## A screen of crystals of space group P4/mmm by longitudinal speed of sound

Among 13 crystals of space group P4/mmm, the question is which has a longitudinal speed of sound of 3.01 km/s, within 0.10 km/s. To answer it, candidates are calculated in turn with MACE-MPA-0 in MACE 0.3.16.

Values of the volume per atom for all candidates, known from earlier calculations, are given here.

| candidate | volume per atom (Å³) |
|---|---|
| Cs2GaAuI6 | 41.56 |
| Al5CuWMo | 14.29 |
| Ti2NiRh | 14.31 |
| Ca2TiRuO6 | 11.95 |
| Al2Pd9Ge | 15.13 |
| K2BrCl | 30.39 |
| InSb2BrO4 | 16.04 |
| CsPbBrCl2 | 39.85 |
| Mn2CoNi | 12.27 |
| Co2AgMo | 13.50 |
| CaMgNb2P4 | 18.25 |
| ZnCdCu2O4 | 10.84 |
| YBi2ClO4 | 17.36 |

For crystals of space group P4/mmm, previous results suggest a simple guide: where the volume per atom is larger, the longitudinal speed of sound is mostly lower. The candidates are picked with this in mind.

The first calculation, for CaMgNb2P4, gives a longitudinal speed of sound of 6.15 km/s. Since the result lies above the target, we turn to a crystal with a larger volume per atom. This is CsPbBrCl2, at 39.85 Å³, and it gives 2.84 km/s. Because this is too low, we try K2BrCl, which has a smaller volume per atom (30.39 Å³), and obtain 3.16 km/s. No crystal was found. Taken together, the computed values and the search rule indicate that the wanted volume per atom lies between 30.39 Å³ and 39.85 Å³. None of the candidates not yet computed falls there. Of the crystals computed, K2BrCl came closest, with 3.16 km/s.